# On the strain along [0001] under uniaxial stress required for a specified mean nearest-neighbour distance in Al4SbAs2P (R3m)

At which strain along [0001] under uniaxial stress does the mean nearest-neighbour distance of Al4SbAs2P (R3m) come to 2.4497 Å, within a tolerance of 0.0006 Å? Calculations with PBEsol, carried out in VASP 6.6.1, are used to answer this. Runs were possible at -0.5, 0, +0.5 and +1 % only, and the discussion below is confined to these settings.

Beginning at 0 %, the first run returns 2.4533 Å. At -0.5 %, the calculation gives 2.4493 Å. This setting was selected because the preceding value was too high and because stretching a crystal usually moves its atoms apart.

With this result, the target of 2.4497 Å is met within the tolerance, and the search concludes after two runs. An interpolation between the runs places the exact value of 2.4497 Å at approximately -0.450 %.